**Required strain along [001] under uniaxial stress for a target density in Ni3Cu3Sn2 (Pm)**

We need the strain along [001] under uniaxial stress that brings the density of Ni3Cu3Sn2 (Pm) to 9.015 g/cm³, within 0.005 g/cm³. Runs are made with PBE in CP2K. Runs are possible at -3, -2, -1 and 0 % only.

At -3 %, the first calculation gives 9.078 g/cm³. The last result was too high. The next step follows because stretching a crystal usually lowers its density. It is -1 %, which gives 9.014 g/cm³. That meets the target of 9.015 g/cm³ within the tolerance. No further runs are needed.